**The lattice parameter c of SrCaTi2O6 (I-42m) as a function of pressure**

Calculations with PBEsol in VASP 6.6.1 are used to answer one question: at which pressure does SrCaTi2O6 (I-42m) reach a lattice parameter c of 7.7945 Å, within 0.0030 Å? Only a fixed set of settings can be run: 0, 2, 4 and 6 GPa.

At 0 GPa, the starting point, the value comes out as 7.8137 Å. Here the result is too high. Since pressure usually shortens the lattice parameters, we can tell where to look rather than guess. The next run uses 4 GPa, and it yields 7.7746 Å.

Drawing a straight line through the last two results, we expect the target near 2.0 GPa. We run at 2 GPa, the closest setting available, and obtain 7.7938 Å. This is within the tolerance of the target, so the search ends after three runs.